# A screen of crystals of space group R-3m for a chosen density

The aim was to identify which of 16 crystals of space group R-3m had a density of 9.5 g/cm³ within 0.2 g/cm³. Candidates were calculated one after the other with PBEsol in SIESTA. For all candidates, the mean atomic mass was available beforehand and is listed below.

```
candidate   mean atomic mass (u)
MgPb                       115.8
Li4Fe3NiO8                  23.9
Zr2V2C3N                    41.8
CdSnF4                      51.2
TiCrC2                      31.0
Ni3Cu3Sn2                   75.5
CdSiN2                      42.1
Sn2TeS3                     76.9
TlSbS2                      97.6
Nb4WC5                      61.6
In2Te3                     122.5
Nb2BO                       53.2
BaSrI2F2                    86.1
Li4ZnP2                     22.2
W2N                        127.2
Ti2NiRuSi2                  51.9
```

For crystals of space group R-3m, earlier results indicated that the density was mostly higher when the mean atomic mass was higher. The choice of candidates followed this trend.

1. The first candidate was Nb2BO, with a calculated density of 7.6 g/cm³.
2. The result fell short of the target, so a candidate with a higher mean atomic mass was calculated next. For Ni3Cu3Sn2, with 75.5 u, the result was 9.4 g/cm³.

This value fell within the tolerance, so the crystal was accepted and the search was concluded.